This entry records a search for the share of In replaced by Ga at which In4SbP3 (P-43m) attains a mean nearest-neighbour distance of 2.5016 Å to within 0.0100 Å, using MACE-MPA-0 in MACE 0.3.16. For this question the available runs cover 0, 25, 50, 75 and 100 % only.

At 0 %, the starting point, the calculation yields 2.6371 Å. Too high at the extreme setting, so the next run moves inward. At 50 % the result is 2.5011 Å. The search ends here, since 2.5011 Å at 50 % is within the tolerance. It took two runs. If one interpolates between the runs, the point where the value is exactly 2.5016 Å lies near 49.8 %.